The problem is to find which of 13 films with (110) faces has a surface energy of 0.852 J/m², within 0.080 J/m². The surface energy is calculated with PET-OMAD-S+D3(BJ) in UPET 0.3.1, for one candidate at a time.

Earlier calculations provide the mean nearest-neighbour distance for every candidate. These values are collected below.

| candidate | crystal structure | film | mean nearest-neighbour distance (Å) |
|---|---|---|---|
| ScAlN2(110) | P4/mmm | 8.5 Å | 2.056 |
| BAs(110) | zinc blende | 8.5 Å | 2.020 |
| CuInS2(110) | I-42d | 7.8 Å | 2.271 |
| TiSiO4(110) | Imm2 | 4.9 Å | 1.658 |
| AlN(110) | zinc blende | 7.8 Å | 1.838 |
| TiO2(110) | rutile | 6.6 Å | 1.841 |
| BP(110) | zinc blende | 11.2 Å | 1.919 |
| SnO2(110) | rutile | 6.7 Å | 2.009 |
| ZnSnAs2(110) | I-42d | 6.2 Å | 2.467 |
| NaBr(110) | rock salt | 12.6 Å | 2.866 |
| ScInN2(110) | P4/mmm | 11.3 Å | 2.223 |
| AlP(110) | zinc blende | 17.5 Å | 2.335 |
| AgGaS2(110) | I-42d | 12.0 Å | 2.296 |

Earlier results for films with (110) faces show that those with a larger mean nearest-neighbour distance mostly have a lower surface energy. This guides the choice of the next candidate.

1. Starting with TiSiO4(110), we obtain 1.336 J/m².
2. The result exceeds the target. We therefore turn to TiO2(110), whose mean nearest-neighbour distance is larger at 1.841 Å, and obtain 0.831 J/m².

The result matches the target of 0.852 J/m² within the tolerance, so this is the crystal we were looking for.